### Finding the biaxial strain in the (010) plane at which LiTl2Bi3Se6 (C2/m) reaches a target density

At which biaxial strain in the (010) plane does the density of LiTl2Bi3Se6 (C2/m) reach 7.24 g/cm³, within 0.02 g/cm³? Calculations with PET-OMat-S in UPET answer this. Runs can only be done at -1.5, -0.75, 0, +0.75 and +1.5 %. Nothing in between is available.

At 0 %, the first calculation yields 7.27 g/cm³.

So far the result is too high. It is known that stretching a crystal usually lowers its density. This points to +0.75 % as the next setting, and it gives 7.19 g/cm³.

The target lies between the results for 0 % and +0.75 %, two neighbouring settings, but neither result is within the tolerance. The closest is 0 %, with 7.27 g/cm³. A straight line between the two results reaches 7.24 g/cm³ at about +0.28 %.